This section describes a search among 9 films with (11-20) faces that contain arsenic for an ionisation energy of 5.116 eV (tolerance 0.030 eV). Candidates were calculated sequentially with PBE in Quantum ESPRESSO. The following table lists, for each candidate, the band gap established in earlier calculations.

| candidate | crystal structure | film | band gap (eV) |
|---|---|---|---|
| Al5As3P2(11-20) | R3m | 4.0 Å | 2.1 |
| AlGaAsN(11-20) | P3m1 | 9.0 Å | 0.2 |
| GaInSbAs(11-20) | P3m1 | 6.6 Å | 0.8 |
| Al2Ga3Sb3As2(11-20) | R3m | 4.3 Å | 1.3 |
| Al2In3As4P(11-20) | R3m | 6.3 Å | 0.5 |
| InBBiAs(11-20) | R3m | 8.3 Å | 0.4 |
| In2SbAs(11-20) | P3m1 | 4.5 Å | 1.6 |
| K4BeAsP(11-20) | R3m | 5.7 Å | 0.5 |
| Ga5As4P(11-20) | R3m | 8.1 Å | 1.1 |

The choice of the next candidate draws on earlier results for films with (11-20) faces that contain arsenic, in which a larger band gap was mostly accompanied by a higher ionisation energy.

The first calculation, for Ga5As4P(11-20), yields an ionisation energy of 5.026 eV. Being below the target, this result points to a larger band gap. Al2Ga3Sb3As2(11-20), with 1.3 eV, was therefore calculated next and gives 5.074 eV. From the last two results, a linear estimate gives a band gap of approximately 1.5 eV. Among the candidates not yet calculated, In2SbAs(11-20) (1.6 eV) is nearest, and its value is 5.114 eV. This crystal meets the requirement, and no further candidates were examined.